### Matching a target longitudinal speed of sound within crystals of space group P2_1/c

Goal: among 14 crystals of space group P2_1/c, one with a longitudinal speed of sound of 7.16 km/s, within 0.10 km/s. Candidates run one by one with PBEsol in the unnamed code. Known mean atomic mass of the candidates:

| candidate | mean atomic mass (u) |
|---|---|
| BeAgN | 43.63 |
| Ca2SnO4 | 37.55 |
| ZrO2 | 41.07 |
| CaMgO4 | 21.40 |
| Al4RuOs | 66.54 |
| ScTaPb2O6 | 73.63 |
| Ca2GeO4 | 30.97 |
| BaCaO4 | 40.23 |
| BeCuN | 28.86 |
| Ca2SiO4 | 24.61 |
| NiPtAs4 | 92.24 |
| BeInN | 45.95 |
| ZnP4 | 37.86 |
| IrSnSe | 129.97 |

Among crystals of space group P2_1/c, a higher mean atomic mass has mostly gone with a lower longitudinal speed of sound in earlier results. The choice follows this.

The first candidate, BeAgN, gives 5.19 km/s. The value lies below the target, and a candidate with a lower mean atomic mass is taken: CaMgO4 (21.40 u), which gives 7.25 km/s. This crystal meets the target of 7.16 km/s within tolerance. Search ends.